Targeting a given elastic constant C13 within crystals of three elements

The candidates are 10 crystals of three elements, and the target is an elastic constant C13 of 66 GPa, within 5 GPa. Calculations with MACE-MPA-0 in MACE 0.3.16 treat them one at a time. For each candidate, the volume per atom is known from earlier calculations and appears in the following table.

| candidate | volume per atom (Å³) |
|---|---|
| ZrWN2 (P-3m1) | 11.20 |
| Si5Ge5Pb2 (P3m1) | 24.56 |
| La2AsO2 (I4/mmm) | 20.59 |
| TaNbC (P3m1) | 13.90 |
| ZnAl4Ni (I422) | 15.00 |
| TiNb2N3 (P-6m2) | 10.57 |
| LaAlO3 (R-3c) | 11.17 |
| Ti7Al4Cu3 (P4mm) | 15.43 |
| Ni3PtGe4 (R3) | 13.89 |
| Zr4CoCu (I422) | 18.83 |

Among crystals of three elements, a larger volume per atom mostly goes with a lower elastic constant C13, according to earlier results. The search uses this trend to pick the next candidate.

The search opens with ZrWN2, at 237 GPa.

The value is too high, which points to a larger volume per atom. The next candidate, Si5Ge5Pb2 at 24.56 Å³, gives 42 GPa.

The value is too low, which points to a smaller volume per atom. The next candidate, Zr4CoCu at 18.83 Å³, gives 86 GPa.

The last two results, taken along a straight line, suggest a volume per atom of roughly 21.43 Å³. Among the candidates left, La2AsO2 with 20.59 Å³ is the closest match and gives 65 GPa.

This is the crystal sought, and the search ends.